Here is how I searched 10 crystals of space group I4/mmm that contain fluorine for a band gap of 8.119 eV, to within 0.200 eV. Each candidate was calculated separately with HSE06@PBE in GPAW 26.7.0. I should mention that the geometries were relaxed beforehand with PBEsol.

Here are the candidates with their mean atomic mass, which I had beforehand:

| candidate | mean atomic mass (u) |
|---|---|
| Cs2MgH2F2 | 47 |
| Rb2HgF4 | 64 |
| Na2MgF4 | 21 |
| Na3Cl2F | 26 |
| Mg3Br4F2 | 48 |
| CsBrF | 77 |
| SrCa2F6 | 31 |
| Rb2MgF4 | 39 |
| Na5Li3F8 | 18 |
| K2MgF4 | 25 |

The choice was guided by earlier results on crystals of space group I4/mmm that contain fluorine: those with a higher mean atomic mass mostly have a smaller band gap. I started with Na5Li3F8, whose band gap came out at 9.101 eV. That was too high. I tried Na3Cl2F next, with a mean atomic mass of 26 u, which is higher, and found 6.361 eV. A straight line through the last two results puts the target at a mean atomic mass of about 21 u. Of the crystals left, Na2MgF4 comes nearest (21 u), and it gave 8.101 eV. So this is the crystal I was looking for, and I stopped after three runs.